Tuning the density of Y3AlN (Pm-3m) by share of Y replaced by Lu

Goal: a density of 7.907 g/cm³ for Y3AlN (Pm-3m), within 0.200 g/cm³, set by share of Y replaced by Lu. All runs are PBEsol calculations in GPAW 26.7.0. Permitted settings for the runs are 0, 33.3, 66.7, 83.3 and 100 %. Intermediate values are not available.

At 0 %, the result is 4.858 g/cm³. The opening run at the end of the available range fell short of the target. With one side excluded, 33.3 % is tried next. It gives 6.397 g/cm³. A linear estimate from the last two runs puts the target at about 66 %. The run at 66.7 %, the closest setting, gives 8.033 g/cm³. With this result inside the tolerance, the search ends. It took three runs.